## Which crystal to pick among films that contain phosphorus for a target electron affinity

Among 14 films that contain phosphorus, the task is to find one with an electron affinity of 3.96 eV, within 0.10 eV. Candidates were run with r2SCAN in GPAW, one by one. Below, each candidate is listed with its mean nearest-neighbour distance as found in earlier calculations.

| candidate | crystal structure | film | mean nearest-neighbour distance (Å) |
|---|---|---|---|
| SrCaPCl(110) | P4/mmm | 15.2 Å | 2.878 |
| AlGeP(11-20) | P3m1 | 9.8 Å | 2.362 |
| Sr3P4(010) | Fdd2 | 4.3 Å | 2.586 |
| AlIn2As2P(010) | Imm2 | 12.5 Å | 2.492 |
| InP(11-20) | wurtzite | 8.3 Å | 2.516 |
| CdGeP2(110) | I-42d | 4.0 Å | 2.307 |
| Ga3As2P(010) | Imm2 | 5.9 Å | 2.402 |
| Al3As2P(010) | Imm2 | 17.9 Å | 2.397 |
| B3AsP2(11-20) | P3m1 | 6.5 Å | 1.935 |
| Al2PN(11-20) | P3m1 | 6.9 Å | 1.958 |
| AlP(110) | zinc blende | 7.8 Å | 2.331 |
| Cd2PCl(11-20) | P3m1 | 4.3 Å | 2.464 |
| BP(110) | zinc blende | 11.2 Å | 1.935 |
| Al2BAsP2(100) | Imm2 | 5.5 Å | 2.116 |

For films that contain phosphorus, previous calculations suggest a simple rule: where the mean nearest-neighbour distance is larger, the electron affinity is mostly smaller. The next candidate is picked accordingly. The search begins with Ga3As2P(010), which gives 4.80 eV. That is too high, so a crystal with a larger mean nearest-neighbour distance comes next: Sr3P4(010), with a mean nearest-neighbour distance of 2.586 Å. It gives 1.67 eV. Drawing a straight line through the two most recent results gives a mean nearest-neighbour distance of roughly 2.451 Å. Among those left, Cd2PCl(11-20) (2.464 Å) is nearest, and its result is 3.60 eV. The search aimed at 3.96 eV and ends here without a hit. The results so far, together with the rule used to choose candidates, put the mean nearest-neighbour distance of the wanted crystal between 2.402 Å and 2.464 Å. No untried candidate lies in that window. Of the crystals computed, Cd2PCl(11-20) came closest, with 3.60 eV.